At which biaxial strain in the (001) plane does TiNbMoN3 (Amm2) reach an in-plane stress of 12.26 GPa, to within 1.00 GPa? This is settled by PBEsol calculations run in Quantum ESPRESSO. Only -1.6, -0.8, +0.8 and +1.6 % are available as settings for the runs.

Starting point -1.6 % yields -13.10 GPa. Current result is too low, and more stretching needs more tensile stress. That points to +0.8 %, which comes out at 6.14 GPa. Drawing a straight line through the two latest results puts the target at about +1.56 %, so +1.6 % is used as the nearest available setting. Result: 11.91 GPa. That is within tolerance, so the search stops here.